I wanted one of 15 crystals of space group R-3m with an elastic constant C11 of 29.3 GPa, within 3.0 GPa. The candidates were calculated one by one with rVV10 in the unnamed code.

Here is the volume per atom for each candidate, taken from earlier calculations:

```
candidate	volume per atom (Å³)
GeSn3I8	40.484
Ge4Te3Se	28.982
PbSb2Te2S2	29.997
SnI2	41.646
Ga2TeSe2	24.820
GeSnSb4Te8	33.304
Sc2SnTe4	31.706
Bi2Te2Se	34.001
PbAs2Te2S2	26.986
ZnCdC2N4	12.302
GeBiSbTe4	33.230
PbBi2Te2S2	31.263
MgSc2Se4	27.982
ZnCN2	11.014
CdCl2	25.256
```

Earlier results for crystals of space group R-3m show that a larger volume per atom mostly goes with a lower elastic constant C11, so that's a useful guide for picking the next candidate.

First up: Ga2TeSe2, with an elastic constant C11 of 88.1 GPa.

Too high. Moving to a larger volume per atom, the next candidate is GeSn3I8 (40.484 Å³), which gives 29.2 GPa.

It's within the tolerance, so this is the one. Total: two runs.